Which of 13 point defects in crystals that contain calcium has a change in volume per atom of 5.777 %, within 0.300 %? The change in volume per atom is calculated with LDA in CP2K 2026.2, one candidate at a time.

For every candidate, the distance to the site's neighbours is already available from previous calculations and is listed below.

| candidate | crystal structure | defect | mean distance to neighbours (Å) |
|---|---|---|---|
| CaGe2O5 | P-1 | 5% Se | 2.322 |
| CaIn2Si2 | P4mm | 25% Mg | 2.985 |
| CaCd2P2 | P-3m1 | C-doped, cell of 30 atoms | 2.539 |
| Ca2SnP2Cl2 | Pm | 12.5% Si | 2.409 |
| CaF2 | fluorite | Cr-doped, cell of 24 atoms | 2.259 |
| CaZn3O4 | R3m | 6.25% F | 2.157 |
| CaSi2 | R-3m | Y-doped, cell of 36 atoms | 3.002 |
| Ca3GeO | Pm-3m | S-doped, cell of 40 atoms | 2.512 |
| Ca3BN3 | P4/mmm | Si-doped, cell of 28 atoms | 1.792 |
| Ca3BiN | Pm-3m | 14.3% Sn | 3.365 |
| CaAl2 | cubic Laves | Cd-doped, cell of 48 atoms | 2.811 |
| CaHgSO | P6_3mc | 12.5% F, +1.6% biaxial strain in the (0001) plane | 2.500 |
| Ca3Cu8 | Im-3m | 6.25% Cd | 2.562 |

Guide for the choice: in earlier results for point defects in crystals that contain calcium, the change in volume per atom was mostly smaller where the distance to the site's neighbours was larger.

CaIn2Si2 with 25% Mg comes first and gives -1.481 %. Since that is too low, Si-doped Ca3BN3, with a smaller distance to the site's neighbours of 1.792 Å, is next. Result: 5.624 %. That is the crystal sought. Search complete after two runs.